Finding the biaxial strain in the (0001) plane at which ScZnInO4 (R3m) reaches a chosen strain normal to the plane

The question is at which biaxial strain in the (0001) plane the strain normal to the plane of ScZnInO4 (R3m) reaches -1.75 %, to within 0.20 %. We answer it by calculation with PBEsol in VASP. The calculations are limited to a fixed set of settings, namely -2, -1, +1 and +2 %, and no values in between are available.

Starting at -2 %, we find 1.63 %. The value so far is too high. Since a crystal that is stretched in a plane usually gets thinner across it, the next setting should lie on the side this indicates, and so we take +1 %, which gives -0.87 %.

Treating the last two runs as lying on a straight line, the target falls at about +2.1 %. At +2 %, the nearest available setting, we find -1.78 %. The result is close enough to the target of -1.75 %, and no further runs are needed.